### Search over share of N replaced by C for the lattice parameter a of ScIn3N4 (Pm-3m)

At which share of N replaced by C does ScIn3N4 (Pm-3m) have a lattice parameter a of 4.6835 Å? Tolerance 0.0020 Å. Runs use PET-OMat-S in UPET. We can compute at 0, 6.25, 12.5 and 25 % and at no other settings.

Initial setting 6.25 %. Got 4.6758 Å. Under the target. A second setting is needed, 25 %. Result is 4.6978 Å.

From a straight line through the last two results: about 12.8 %. Nearest setting, 12.5 %, gives 4.6843 Å. This meets the target of 4.6835 Å. Done after three runs.